This search runs through 9 crystals that contain copper one by one. It stops at a density of 11.50 g/cm³, within 0.30 g/cm³. All calculations use PBEsol in VASP.

Below, each candidate appears with its known mean atomic mass.

| candidate | structure | mean atomic mass (u) |
|---|---|---|
| AlCu2Pt | I-4m2 | 87.29 |
| CoCuPt | Imm2 | 105.85 |
| Ti7CoCu8 | Pmm2 | 56.40 |
| Al4NiCu3 | R3 | 44.66 |
| TiAl2Cu | Imm2 | 41.34 |
| Mg2Cu3O5 | I-4m2 | 31.92 |
| CoCu2GeTe4 | I-42m | 96.13 |
| AlCuW2O8 | P2 | 48.85 |
| CuPd3 | Cu3Au type | 95.70 |

The choice is guided by earlier results for crystals that contain copper. There, a higher mean atomic mass usually means a higher density. Al4NiCu3 is calculated first. It gives 5.73 g/cm³. The value lies below the target. A candidate with a higher mean atomic mass is needed. CuPd3, at 95.70 u, gives 11.51 g/cm³. This crystal fits the requirement. No further candidates are needed.